# Determination of the biaxial strain in the (0001) plane that yields a prescribed mean nearest-neighbour distance in Mg2HfGeO6 (R3)

The biaxial strain in the (0001) plane at which the mean nearest-neighbour distance of Mg2HfGeO6 (R3) reaches 1.9867 Å, within 0.0010 Å, is sought here by calculations with PET-OMat-S+D3(BJ) in UPET. The settings considered here are restricted to 0, +0.75, +1.5 and +2.25 %.

The search is begun at 0 %, where 1.9657 Å is found. It is known that stretching a crystal usually moves its atoms apart. With the current value too low, the calculation was therefore repeated at +0.75 %, which yielded 1.9733 Å. From a straight line through the two most recent results, the target is expected at about +2.07 %. The run is made at +2.25 %, the nearest available setting, and gives 1.9872 Å. With this value, the target of 1.9867 Å is met within the tolerance, so the search was ended after three runs.